Calculations with CHGNet 0.3.0 in the chgnet package are used to locate the biaxial strain in the (10-10) plane at which GaIn3O6 (R3) has a density of 6.73 g/cm³, within 0.01 g/cm³. Calculations are available only at -1.6, -0.8, 0, +0.8 and +1.6 %.

A first calculation at 0 % yields 6.84 g/cm³.

It is known that stretching a crystal usually lowers its density. Given a result that is too high, the search continued with +0.8 %, which gave 6.79 g/cm³.

From a linear estimate through the last two points, the target lies at about +1.76 %. The next run therefore uses +1.6 % and gives 6.73 g/cm³.

The run at +1.6 % gives 6.73 g/cm³, which meets the target of 6.73 g/cm³. The search took three runs.